## Selection of a crystal by shear modulus from crystals that contain titanium

The target was a shear modulus of 94 GPa, within 5 GPa, among 11 crystals that contain titanium. Each candidate was calculated separately with PET-MAD-S 1.6 in UPET 0.3.1. The formation energy of each candidate was known from earlier calculations and is listed in the table below.

```
candidate          formation energy (eV/atom)
Ti3CN2 (C2/m)                          -1.716
TiNbGe4 (F222)                         -0.375
TiSi (Cmmm)                            -0.540
TiTa2NbC4 (C2/m)                       -0.836
Ti2PdPtSi4 (Pm)                        -0.482
MgZr2Ti (P4/mmm)                        0.049
TiAlIrRu (P4mm)                        -0.989
Ti2NbRu4Mo (Pmmm)                      -0.427
Ti4V3MoN4 (Pmm2)                       -1.176
TiTaSi2 (Immm)                         -0.382
Zr2TiNbN4 (C2/m)                       -1.744
```

The choice of candidates followed earlier results for crystals that contain titanium, in which a higher formation energy mostly came with a lower shear modulus.

The first candidate, Zr2TiNbN4, gave a shear modulus of 122 GPa.

This was too high, so a crystal with a higher formation energy came next: Ti4V3MoN4, with -1.176 eV/atom. It gave 97 GPa.

The target was met by Ti4V3MoN4, at 97 GPa, after two runs.